At what share of P replaced by N does the mean nearest-neighbour distance of GaP (zinc blende) reach 2.2412 Å, within 0.0400 Å? We answer this with LDA calculations in SIESTA. Runs are limited to 0, 25, 50, 75 and 100 %, and no intermediate settings are available.

At 25 %, the starting point, the result is 2.1462 Å. As the result is too low and the direction of change is not yet known, a second calculation follows at 50 %. It yields 2.0911 Å.

This step went in the wrong direction. A run at 0 %, on the other side, gives 2.3457 Å. No setting meets the tolerance. The target of 2.2412 Å lies between the results for the neighbouring settings 0 % and 25 %, but neither is close enough. The closer of the two is 25 %, with 2.1462 Å, and a straight line between the two results reaches the target at about 13 %.